**Which of the crystals that contain arsenic has the wanted volume per atom**

Which of 14 crystals that contain arsenic has a volume per atom of 27.683 Å³, within 0.800 Å³? The volume per atom is calculated with PBE in VASP 6.6.1, one candidate at a time. The following table gives the known mean atomic mass of every candidate.

| candidate | mean atomic mass (u) |
|---|---|
| FeMoAs8 (P-31c) | 75.12 |
| Mn2CoRhAs2 (Pm) | 70.26 |
| In5BSbAs4P (Pm) | 86.44 |
| Ca8SbAsP2I4 (P-1) | 67.93 |
| LaCuAsCl (R3m) | 78.21 |
| Ta2PbAs2O9 (I4/mmm) | 61.64 |
| Al2InAsP2 (Cm) | 50.94 |
| Rb2Cd8AsP5 (P2/m) | 81.25 |
| TaPb2AsO6 (Fm-3m) | 76.63 |
| AlAsO3 (R3m) | 29.98 |
| Al2GaInSb2As2 (Pm) | 78.98 |
| Al2GaIn2As5 (R3m) | 72.79 |
| Ga8Sb3As5 (Cm) | 81.10 |
| B5Sb3As2 (R3m) | 56.92 |

Earlier data on crystals that contain arsenic show a tendency that helps here. Those with a higher mean atomic mass mostly also have a larger volume per atom, and the next candidate is chosen accordingly. The first candidate is AlAsO3, with a volume per atom of 11.595 Å³. That is too low, so the next candidate has a higher mean atomic mass: Ta2PbAs2O9, with 61.64 u. It gives 12.955 Å³. The result falls short, and the next choice is In5BSbAs4P, whose mean atomic mass of 86.44 u is higher. It yields 27.171 Å³. This crystal is the one that was looked for, so the search ends here.